**Share of Br replaced by I as a control on the lattice parameter a of K4Br3Cl (Im-3m)**

This search looks for the share of Br replaced by I that brings the lattice parameter a of K4Br3Cl (Im-3m) to 8.28 Å within 0.02 Å. All runs use PBEsol in the unnamed code. Runs are possible at 0, 33.3, 66.7 and 100 % only, so the answer has to be one of these settings.

A first run is made at 66.7 % and gives 8.12 Å.

This is too low, and one run does not show which way to go, so a second run is made at 100 %. It gives 8.27 Å. Here the target of 8.28 Å is met within the tolerance, after two runs in total.